The shear modulus of 10 crystals that contain strontium is calculated one candidate at a time, with CHGNet 0.3.0 in the chgnet package, until one reaches 8 GPa within 2 GPa. Earlier calculations give the mean nearest-neighbour distance for each candidate, as follows.

```
candidate,mean nearest-neighbour distance (Å)
Sr3CoIrO6 (R-3c),2.1788
Sr2TiMnO6 (P4/mmm),2.1000
Sr3TeO6 (R-3),2.1254
BaSrHf2O6 (P4/mmm),2.2515
SrNbO3 (cubic perovskite),2.2131
SrCdO2 (P4/mmm),2.3312
SrFeCO2 (P4/mmm),2.0946
SrTiAl2O6 (P4/mmm),1.9819
Sr3BiN (Pm-3m),2.8441
Sr2VAlO6 (Fm-3m),2.0757
```

Earlier results for crystals that contain strontium show that a larger mean nearest-neighbour distance mostly goes with a lower shear modulus. This guides the choice of candidates. For SrCdO2, the first candidate, the shear modulus is 28 GPa. This is too high, so the next candidate has a larger mean nearest-neighbour distance: Sr3BiN, with 2.8441 Å. It gives 7 GPa. This meets the target within the tolerance, so the search ends here with this crystal.